### Crystals of four elements: selection by band gap

The task is to find which of 10 crystals of four elements has a band gap of 13.57 eV, within 0.20 eV. Single-candidate runs with GLLB-SC in GPAW are used. The crystal structures were relaxed beforehand with PBE. Known mean atomic mass of the candidates:

```
candidate   structure  mean atomic mass (u)
CsRbPtCl6       F-43m                  69.6
ZnCd2TeSe2       P3m1                  96.0
ScAlGa2O6          R3                  30.7
CaLiAlF6        P-31c                  20.9
ZnCdHgTe3          Cm                 126.9
Cs2GePbI6      P4/mmm                 130.7
ScGaIn2N4        P3m1                  50.0
CaZnCdTe3        P3m1                 100.1
HfTiSi2O8          P1                  34.2
ZrHfTi2O8        C222                  41.1
```

For crystals of four elements, earlier results indicate that the band gap is mostly smaller when the mean atomic mass is higher. This is used to select candidates.

Run 1: CaZnCdTe3, band gap 1.52 eV. The value is below the target. The next candidate, CaLiAlF6, has a lower mean atomic mass (20.9 u) and gives 13.54 eV. This crystal satisfies the tolerance for the target value 13.57 eV, which ends the search after two runs.